At which share of Ti replaced by Hf does Ti3MoN2 (Imm2) reach a volume per atom of 13.6 Å³, within 0.1 Å³? This is determined by calculations with PBEsol in Quantum ESPRESSO. The data set contains runs at 0, 33.3, 50, 83.3 and 100 % and at no other settings.

A first calculation at 0 % gives 12.2 Å³.

The search started at an end of the setting range. That run gave a value below the target, so the remaining candidates all lie on one side of it. 50 % is next and gives 13.4 Å³.

Continuing in the same direction, the run at 83.3 % gives 14.0 Å³.

The target 13.6 Å³ is bracketed but not met. The results for 50 % and 83.3 %, two neighbouring settings, both miss the tolerance. 50 % is the closer of the two, with 13.4 Å³. A linear fit through both results meets 13.6 Å³ at about 61 %.